Calculations with MACE-MPA-0+D3(BJ) in MACE determine which biaxial strain in the (001) plane brings the mean nearest-neighbour distance of BaSrTi2O6 (Fm-3m) to 2.124 Å, within 0.002 Å. Runs are possible only at the following settings: -1.5, 0, +1.5 and +3 %.

Starting point: 0 %, with a result of 2.146 Å. The current value is too high. Since stretching a crystal usually moves its atoms apart, the next run moves to −1.5 %, which gives 2.124 Å. This is within the tolerance of the target, and the search stops after two runs.